Finding the biaxial strain in the (001) plane that gives Ga2InAs3 (I-4m2) a chosen density

Using PBE+D3(BJ) in SIESTA, we look for the biaxial strain in the (001) plane that brings the density of Ga2InAs3 (I-4m2) to 5.345 g/cm³, within 0.009 g/cm³. You may choose only among -1.2, 0, +1.2 and +2.4 %, since no other settings can be run.

The search begins with a run at 0 %, which gives 5.283 g/cm³.

We know that stretching a crystal usually lowers its density. With the current value too low, this points to -1.2 % as the next setting, which gives 5.350 g/cm³.

This meets the tolerance, and the search finishes.

An interpolation between the runs places the exact value of 5.345 g/cm³ near -1.11 %.